The band gap across crystals of space group Cmmm that contain oxygen: a search for a set value

This search looks for a crystal with a band gap of 1.54 eV, within 0.06 eV, among 8 crystals of space group Cmmm that contain oxygen. Each candidate is calculated separately with SCAN as implemented in GPAW. The crystal structures had been relaxed beforehand with PBEsol. Known values of the mean atomic mass are available for all candidates and are given in the following table.

```
candidate,mean atomic mass (u)
TiSiO4,23
GeSnO4,43
HfSnO4,60
HfGeO4,53
ZrGeO4,38
SnSiO4,35
TiGeO4,31
LuTaO4,70
```

Within crystals of space group Cmmm that contain oxygen, earlier results associate a higher mean atomic mass mostly with a larger band gap, which guides the choice.

The search begins with LuTaO4, which gives 3.14 eV. Since the value exceeds the target, the search moves to a lower mean atomic mass and takes TiGeO4 (31 u). Its result is 1.72 eV. The last two results, taken on a straight line, reach the target at a mean atomic mass of approximately 26 u. The candidate closest to this value is TiSiO4 (23 u), for which the result is 1.55 eV. The calculation for TiSiO4 yields 1.55 eV and thereby meets the target, after three runs.